The minimum direct gap of AlN (wurtzite) is to be brought to 5.26 eV, within 0.01 eV, by choosing the strain along [11-20] under uniaxial stress. mBJ calculations in VASP are used. The calculations used structures relaxed beforehand with PBEsol. Calculations are available only at 0, +1, +2 and +3 %.

A first calculation at 0 % yields 5.33 eV. A result that is too high at an extreme setting leaves settings on one side only. The search therefore continued with +2 %. This run gave 5.19 eV. The last two runs define a straight line. It meets the target at about +1.0 %. The next run is at +1 %, the nearest setting. The result is 5.26 eV. This is close enough to the target. The search took three runs in all.